### Finding the pressure that gives Sc2Ge3Te3Se3 (C2/m) a chosen lattice parameter b

This section follows a search for the pressure at which the lattice parameter b of Sc2Ge3Te3Se3 (C2/m) equals 5.7170 Å within 0.0030 Å, using MACE-MPA-0 in MACE 0.3.16. We cannot choose the setting freely, because runs are possible only at 0, 0.5, 1 and 1.5 GPa.

Our first run is at 0 GPa. It gives 5.7534 Å.

As pressure usually shortens the lattice parameters, and the present value is too high, the search moves towards 1 GPa. With this setting we obtain 5.7189 Å. Since this lies within the tolerance, no further runs are needed. In total the search took two runs.